At what biaxial strain in the (001) plane does the density of SiO2 (rutile) reach 4.032 g/cm³, to within 0.020 g/cm³? We answer this with calculations using PBE in Quantum ESPRESSO. The set of available settings is limited to -3, -1.5, 0, +1.5 and +3 %.

Starting at 0 %, we obtain 4.129 g/cm³. Our value is too high. It is known that stretching a crystal usually lowers its density, so the search continues with +1.5 %. This gives 4.037 g/cm³. As this falls within the tolerance, we stop the search, having made two runs in total.